To identify which of 15 crystals of space group I-4m2 that contain antimony reaches a Young's modulus of 93 GPa, within 2 GPa, the candidates are calculated in turn with PET-OMat-S in UPET. The mean nearest-neighbour distance of each candidate is known from earlier calculations and is listed below.

\begin{tabular}{lr}
\hline
candidate & mean nearest-neighbour distance (Å) \\
\hline
Ga2InSb3 & 2.73 \\
Al3Ga2SbAs4 & 2.51 \\
Al3BiSb2 & 2.72 \\
In2BSb2As & 2.53 \\
Ni4CuAgSnSb & 2.59 \\
Ga5SbAs2P2 & 2.47 \\
AlGa2SbP2 & 2.45 \\
Al5Sb3As2 & 2.59 \\
AlB2Sb2P & 2.25 \\
B8Bi3SbAs4 & 2.18 \\
Ga2InSbN2 & 2.18 \\
In5Sb3As2 & 2.77 \\
Ga2InSbP2 & 2.50 \\
Ga2InSbAs2 & 2.58 \\
Ga3In5Sb8 & 2.76 \\
\hline
\end{tabular}

For crystals of space group I-4m2 that contain antimony, a larger mean nearest-neighbour distance has mostly been found together with a lower Young's modulus. The next candidate is chosen on this basis.

1. The first candidate is Ga2InSb3, for which a Young's modulus of 57 GPa is obtained.
2. The result falls short of the target, and a candidate with a smaller mean nearest-neighbour distance is therefore chosen, namely Al3Ga2SbAs4 (2.51 Å). It yields 90 GPa.
3. The last two results, joined by a straight line, suggest a mean nearest-neighbour distance of about 2.49 Å. Among those left, Ga2InSbP2 (2.50 Å) is closest, and it gives 84 GPa.
4. Contrary to the rule of thumb, Ga2InSbP2 gives a value further from the target, which shows that the mean nearest-neighbour distance is not the only factor. The search goes on. As the value is too low, AlGa2SbP2 is calculated next, its mean nearest-neighbour distance being smaller at 2.45 Å. The result is 94 GPa.

The target is met by this crystal, so no further candidates are examined.